For WSeS (P6_3mc), the biaxial strain in the (0001) plane is varied until the band gap reaches 0.914 eV within 0.010 eV. All runs use optB88-vdW in VASP. The set of permitted settings is limited to -2, -1, 0, +1 and +2 %.

The search starts at 0 %, where the result is 0.944 eV.
This is too high, and one run does not show which way to go. A second run at +1 % gives 0.920 eV.
This is within the tolerance of the target, and the search ends after two runs.